A screen of crystals of space group P4mm for a target band gap

The question here is which of 11 crystals of space group P4mm has a band gap of 1.180 eV to within 0.100 eV. We calculate the band gap candidate by candidate with r2SCAN+D3(BJ), using VASP. The following table collects the formation energy for each candidate, as obtained in earlier calculations.

```
candidate	formation energy (eV/atom)
Cu2TeS	-0.14
CdSn5O6	-1.30
MgHfO3	-3.19
MgZrO3	-3.09
Cu2Bi2SeSO2	-0.80
ZnSn5O6	-1.38
MgTiS3	-1.27
MgGeO3	-2.13
MgSn3O4	-1.69
CdCuSnO3	-0.94
CuSn5O6	-1.27
```

We are guided by earlier results for crystals of space group P4mm, in which a higher formation energy mostly came with a smaller band gap.

1. For Cu2Bi2SeSO2, the first candidate, we obtain 0.748 eV.
2. Being below the target, this calls for a candidate with a lower formation energy. MgTiS3, at -1.27 eV/atom, gives 1.188 eV.

The result falls within the tolerance, so this is the crystal the search was after.